Band gap of MgO (rock salt) as a function of thickness of a film with (001) faces

Calculations with LDA in VASP are used to find the thickness of a film with (001) faces that gives MgO (rock salt) a band gap of 3.63 eV, with a tolerance of 0.01 eV. Runs are available at 4.2, 6.2, 8.3 and 10.4 Å and at no intermediate or further settings.

The run at 8.3 Å is the first and gives 3.72 eV.

The value is above the target, and the direction of change is not yet known, so a second run is done at 10.4 Å, giving 3.77 eV.

The value moved away from the target. The next run is therefore at 4.2 Å, on the opposite side, and gives 3.48 eV.

The results at 4.2 Å and 8.3 Å enclose the target. A run at 6.2 Å, which lies between these settings, gives 3.63 eV.

Since this is close enough to 3.63 eV, the search is complete.